# Search over share of Ge replaced by Pb for a chosen lattice parameter a of GeSe (R-3m)

This search looks for the share of Ge replaced by Pb that brings the lattice parameter a of GeSe (R-3m) to 6.71 Å, to within 0.03 Å, using rVV10 calculations in the unnamed plane-wave code. The set of permitted settings is limited to 0, 25, 50, 75 and 100 %.

At 50 %, the first run yields 7.03 Å. The value is above the target, and the direction is not yet known. A second run is made at 0 %, giving 6.69 Å. With 6.69 Å at 0 %, the target of 6.71 Å is met after two runs. An interpolation between the runs puts the exact target of 6.71 Å near 2.9 %.